Calculations with MACE-MPA-0 in MACE, made one candidate at a time, are used to find which of 9 crystals of three elements reaches a bulk modulus of 125.7 GPa, within 9.0 GPa.

The table that follows sets out the volume per atom for each candidate, taken from earlier calculations.

| candidate | volume per atom (Å³) |
|---|---|
| ZrTa7C8 (I4/mmm) | 11.4 |
| Al5GaN6 (P31m) | 10.8 |
| LiInO (P4/mmm) | 13.6 |
| HfZn5Ni (P4/mmm) | 16.0 |
| Sr4LiMg (I422) | 43.2 |
| TaCrN2 (P-6) | 10.0 |
| AlGa5N6 (R3) | 11.5 |
| NaGaCd2 (F-43m) | 22.6 |
| Pt6PbSb (P4/mmm) | 17.4 |

For crystals of three elements, past results indicate that the volume per atom and the bulk modulus tend to move in opposite directions. A larger volume per atom therefore points to a lower bulk modulus, which informs the next choice. The search opens with LiInO, and the result is 71.7 GPa. The result falls short, pointing to a crystal with a smaller volume per atom. We take TaCrN2, at 10.0 Å³, and obtain 242.7 GPa. A straight line through the last two points suggests a volume per atom near 12.5 Å³. Of those left, AlGa5N6 (11.5 Å³) comes closest, and yields 158.6 GPa. Here the search runs out of candidates. The guiding rule and the figures gathered over three runs suggest that the crystal in question ought to have a volume per atom between 11.5 Å³ and 13.6 Å³. None of the untried crystals falls within those bounds, however. The best result remains that of AlGa5N6, at 158.6 GPa.